**Screening of crystals of space group Cm for a given band gap**

Task: find which of 12 crystals of space group Cm has a band gap of 4.7 eV, within 0.1 eV. The band gap is calculated for one candidate at a time with r2SCAN in the unnamed plane-wave code. Table of formation energies for all candidates, taken from earlier calculations:

```
candidate    formation energy (eV/atom)
Sc2AlIn3N6                        −0.89
Al5BP6                            −0.60
Ti2SnPb3O9                        −2.22
ZnCd2Hg2S5                        −0.61
GaIn7Sb7As                        −0.25
Lu3YO6                            −3.80
AlGa2In3Sb6                       −0.22
Si7GeSn2                           0.09
Zn3CdHg2O6                        −1.08
Mg4Zn2Te3S3                       −1.09
Al3Ga3AsP5                        −0.62
TaNb2N3                           −1.30
```

The choice of candidates follows a trend seen earlier for crystals of space group Cm. Where the formation energy is higher, the band gap is mostly smaller.

Al5BP6 is calculated first and gives 1.6 eV. Too low. Moving to a lower formation energy, Lu3YO6 (−3.80 eV/atom) is calculated and yields 4.7 eV. Lu3YO6 meets the target with 4.7 eV, after two runs.